At which biaxial strain in the (11-20) plane does the mean nearest-neighbour distance of SiC (wurtzite) come to 1.9055 Å, within 0.0008 Å? We determine this with WC in SIESTA. Calculations are possible at 0, +0.8, +1.6 and +2.4 % and at no intermediate or further settings.

The search begins at 0 %, where the result is 1.8946 Å. So far the result is too low, and stretching a crystal usually moves its atoms apart. The search therefore continues with +0.8 % and obtains 1.9000 Å. A straight line through the two latest results crosses the target near +1.61 %. We therefore calculate at +1.6 %, the nearest setting, and get 1.9054 Å. The result meets the target within the tolerance, and the search stops after three runs.